**A target shortest interatomic distance among crystals that contain germanium**

We look for a crystal among 12 crystals that contain germanium whose shortest interatomic distance is 1.754 Å, to within 0.040 Å. Candidates are calculated one by one with r2SCAN in the unnamed plane-wave code. The following table lists the known mean atomic mass of each candidate.

| candidate | structure | mean atomic mass (u) |
|---|---|---|
| PdGe | Pnma | 90 |
| GeO2 | P3_121 | 35 |
| PdGe | rock salt | 90 |
| V3Ge | Pm-3n | 56 |
| CsGeBr3 | cubic perovskite | 89 |
| WGe2 | Fm-3m | 110 |
| TaGe2 | fluorite | 109 |
| RbGeF3 | cubic perovskite | 43 |
| Rb2GeF6 | P-3m1 | 40 |
| Ni3Ge | Cu3Au type | 62 |
| PtGe | Pnma | 134 |
| CrGe | rock salt | 62 |

The choice is guided by what earlier results show for crystals that contain germanium: where the mean atomic mass is higher, the shortest interatomic distance is mostly larger as well.

1. First we calculate CrGe, which gives 2.524 Å.
2. The result lies above the target, so the search moves to a lower mean atomic mass. GeO2, at 35 u, gives 1.742 Å.

This crystal meets the target of 1.754 Å, and the search stops after two runs.